We searched for the pressure at which the volume per atom of ZnTe (wurtzite) equals 25.7 Å³ to within 0.1 Å³. All runs used bond-order as implemented in LAMMPS 22 Jul 2025. The accessible settings are restricted to 0, 1.5, 3 and 4.5 GPa.

We started at 0 GPa and obtained 27.4 Å³. So far the result is too high. It is known that pressure lowers the volume per atom. The search therefore moves to 1.5 GPa. There the value is 26.8 Å³. A straight line through the last two runs reaches the target at about 4.3 GPa. The nearest available setting is 4.5 GPa, which gave 25.7 Å³. This lies within the tolerance of the target value. No further runs are needed.